Volume per atom of Fe8W3Mo (P3m1) as a function of biaxial strain in the (10-10) plane

Using EAM in LAMMPS, I searched for the biaxial strain in the (10-10) plane at which Fe8W3Mo (P3m1) has a volume per atom of 12.75 Å³, within 0.03 Å³. The answer has to come from runs at -2, -1, 0, +1 and +2 %, as I cannot run at any other setting.

A first calculation at 0 % gives 12.87 Å³. So far the value is too high. Since stretching a crystal usually gives it more volume, I moved to −2 %, which gives 12.58 Å³. Drawing a straight line through the last two points puts the target at about −0.8 %. At −1 %, the closest available setting, the result is 12.73 Å³. The result meets the target of 12.75 Å³ within the tolerance, so the search ends after three runs.